### Search for a target mean nearest-neighbour distance among crystals of space group P3m1 that contain carbon

The aim was to find which of 12 crystals of space group P3m1 that contain carbon has a mean nearest-neighbour distance of 2.360 Å, within 0.020 Å. Candidates were calculated one after another using LDA in CP2K.

For all candidates, the mean atomic mass is known in advance, as listed below.

\begin{tabular}{lr}
\hline
candidate & mean atomic mass (u) \\
\hline
Si3GeC4 & 25.6 \\
GeC5 & 22.1 \\
Si4Ge5Pb2C & 75.2 \\
Ti2Si3C5 & 24.0 \\
GeSn5C4 & 71.4 \\
Si3GeC2 & 30.2 \\
ZrMoCN & 53.3 \\
Si3SnC4 & 31.4 \\
Si3PbC4 & 42.4 \\
Ge2SnPb5C4 & 112.3 \\
Ge6SnC & 70.8 \\
Si5PbC6 & 35.0 \\
\hline
\end{tabular}

For crystals of space group P3m1 that contain carbon, earlier results indicate that the mean nearest-neighbour distance is mostly larger where the mean atomic mass is higher. The choice of candidates follows this trend. For the first candidate, Si3GeC2, the mean nearest-neighbour distance came out as 1.951 Å. The last result fell short of the target. We therefore moved to a higher mean atomic mass and calculated Si4Ge5Pb2C (75.2 u), obtaining 2.349 Å. It is therefore the crystal that was looked for. The search required two runs.